This search looks for the strain along [001] under uniaxial stress that gives In4AsN3 (P-43m) a volume per atom of 18.913 Å³, to within 0.007 Å³. Each run is a PBE calculation in Quantum ESPRESSO. The possible settings are -1.5, -0.75, 0, +0.75 and +1.5 %. Values between them were not calculated.

At 0 %, the first result is 18.892 Å³. The last result was too low. In general, stretching a crystal usually gives it more volume. This led to +1.5 % as the next setting, with a result of 18.953 Å³. A straight line through the last two runs reaches the target at about +0.52 %. The nearest available setting is +0.75 %. It gives 18.917 Å³. The result lies within the tolerance. No further runs were needed.